**Tuning the volume per atom of KLaRu2O6 (P4/mmm) by biaxial strain in the (001) plane**

Runs with PET-OMat-S in UPET search for the biaxial strain in the (001) plane that brings the volume per atom of KLaRu2O6 (P4/mmm) to 12.85 Å³, within 0.04 Å³. Runs are possible only at -3, -1.5, 0, +1.5 and +3 %.

Starting at 0 % yields 12.43 Å³.

So far the result is too low, and stretching a crystal usually gives it more volume. That points to +1.5 %, which gives 12.65 Å³.

Drawing a straight line through the last two results puts the target at about +2.9 %. The run at +3 %, the nearest setting, gives 12.88 Å³.

Here the search ends, since the result is within the tolerance.